**Searching films with (11-20) faces for a target ionisation energy**

We search 11 films with (11-20) faces for an ionisation energy of 5.205 eV, allowing 0.040 eV. One candidate at a time is calculated with r2SCAN in GPAW 26.7.0. The geometries are those obtained by relaxing each crystal with PBEsol. Earlier calculations give the band gap of each candidate:

| candidate | crystal structure | film | band gap (eV) |
|---|---|---|---|
| GaSb(11-20) | wurtzite | 8.6 Å | 1.167 |
| Al2GaP3(11-20) | P3m1 | 7.7 Å | 1.639 |
| GaIn2As3(11-20) | P3m1 | 8.4 Å | 1.309 |
| CdSnTeSe(11-20) | R3m | 6.4 Å | 1.624 |
| AlGa2As3(11-20) | – | 8 Å, As at the surface | 1.359 |
| BeGeAs2(11-20) | R3m | 7.6 Å | 0.406 |
| Ge(11-20) | P6_3/mmc | 4.0 Å, H-capped | 3.044 |
| SiGeSn2(11-20) | R3m | 8.6 Å, H-capped | 1.307 |
| AlGaAsN(11-20) | P3m1 | 7.0 Å | 1.324 |
| GaInBP3(11-20) | P3m1 | 7.5 Å | 1.105 |
| Ge3Pb2Te5(11-20) | – | 10 Å, Pb at the surface | 0.319 |

Earlier results hold a useful trend for films with (11-20) faces. Their ionisation energies mostly rise with their band gaps, so a larger band gap points to a higher ionisation energy, and this guides the choice. First comes Ge(11-20), whose ionisation energy is 5.592 eV. The value exceeds the target. A crystal with a smaller band gap is next, Al2GaP3(11-20) with 1.639 eV, and it gives 5.925 eV. The rule of thumb fails for Al2GaP3(11-20), whose result moved away from the target. The band gap is therefore not the only thing that counts. Because the last result is too high, the search moves to a crystal with a smaller band gap, namely BeGeAs2(11-20) (0.406 eV). The result is 5.193 eV. Its value matches the target of 5.205 eV within the tolerance, so this is the crystal we were looking for.